At which pressure does the lattice parameter c of GeSn4Te4Se (R3m) come to 52.7843 Å, within 0.1000 Å? This is answered with calculations using PBE in VASP 6.6.1. The choice is limited to 0, 1.5, 3 and 4.5 GPa, because runs were possible only at these settings.

We start at 0 GPa, which gives 55.5825 Å. Up to this point the value was too high. It is known that pressure usually shortens the lattice parameters, so the search moved to 1.5 GPa and obtained 54.2844 Å. From a straight line through the last two runs, the target should be reached near 3.2 GPa. The run at 3 GPa, the nearest available setting, gives 53.4113 Å. A straight line through the last two runs reaches the target at about 4.1 GPa. The nearest available setting is 4.5 GPa, which gives 52.7964 Å. The difference from the target is within the tolerance, and the search was complete after four runs.